Here the strain along [1-100] under uniaxial stress serves as the setting to be tuned. The goal is a density of 4.830 g/cm³ for YSc4N5 (R-3m), within 0.006 g/cm³, as calculated with PBEsol in VASP. The available runs cover the settings -2, -1, 0, +1 and +2 %. No other setting can be run.

The initial setting is 0 %. It gives 4.771 g/cm³. It is known that stretching a crystal usually lowers its density. With the current value too low, this fixes the side on which the next setting lies. The run at -1 % gave 4.800 g/cm³. A linear estimate from the last two results points to about -2.0 %. The run at -2 %, the closest available setting, gives 4.828 g/cm³. This value is within the tolerance. The search ends after three runs.

The runs described above are summarised below in chronological order.

```json
[
  {"strain (%)": 0, "density (g/cm³)": 4.771},
  {"strain (%)": -1, "density (g/cm³)": 4.800},
  {"strain (%)": -2, "density (g/cm³)": 4.828}
]
```